# Adjusting share of O replaced by Se to obtain a given lattice parameter a for Cu2O (Pn-3m)

Using MACE 0.3.16 with MACE-MPA-0+D3(BJ), I determine at which share of O replaced by Se the lattice parameter a of Cu2O (Pn-3m) is 4.50 Å, to within 0.05 Å. The protocol allows runs at 0, 25, 50, 75 and 100 % and at no other settings.

Run 1 is at 0 %. It gives 4.25 Å. The first run, at the extreme end of the available settings, gave a result that was too low, so only the settings on one side of it remain. I continue with 50 %, which gives 4.67 Å. From a straight line through the last two results, I expect the target near 30 %. At 25 %, the nearest setting I can use, the result is 4.48 Å. This is within the tolerance, so I stop here.